For NiAu (C2/m), we look for the biaxial strain in the (100) plane that gives a density of 15.497 g/cm³ within 0.030 g/cm³. The density is calculated with EAM, using LAMMPS. The available settings are -3, -2, -1 and 0 %. Values between them cannot be run.

The first run, at 0 %, gives 15.148 g/cm³. At this point the result is too low. It is known that stretching a crystal usually lowers its density. Applying this, the next setting is −2 %, and the run gives 15.490 g/cm³. No further runs are needed, because this value is within the tolerance. In total, the search took two runs.